# Searching crystals of three elements for a target volume per atom

The task is to find, among 11 crystals of three elements, a crystal with a volume per atom of 35.18 Å³, to within 0.40 Å³. Each candidate is calculated separately with LDA in CP2K. The mean atomic mass of every candidate is already known and is listed below.

\begin{tabular}{lrr}
\hline
candidate & structure & mean atomic mass (u) \\
\hline
B8AsN7 & Fmm2 & 16.2 \\
CaTiO3 & cubic perovskite & 27.2 \\
Co4Si3Ge & R3 & 49.1 \\
SiSn3C6 & R3m & 45.6 \\
SiGe5N8 & Pm & 35.9 \\
Ge4PbS5 & I4/mmm & 65.8 \\
Ga2AsN & P3m1 & 57.1 \\
La2GeI2 & C2/m & 120.8 \\
YNiC2 & Amm2 & 42.9 \\
ZnSnO2 & I4mm & 54.0 \\
CoBN2 & P-6m2 & 24.4 \\
\hline
\end{tabular}

Among crystals of three elements, a higher mean atomic mass has mostly gone with a larger volume per atom in earlier results. The search uses this to choose candidates.

1. The first candidate is Ga2AsN. Its volume per atom comes out as 16.32 Å³.
2. We need a higher value and therefore a higher mean atomic mass. The next candidate, La2GeI2 (120.8 u), yields 35.45 Å³.

This is the crystal the search was looking for.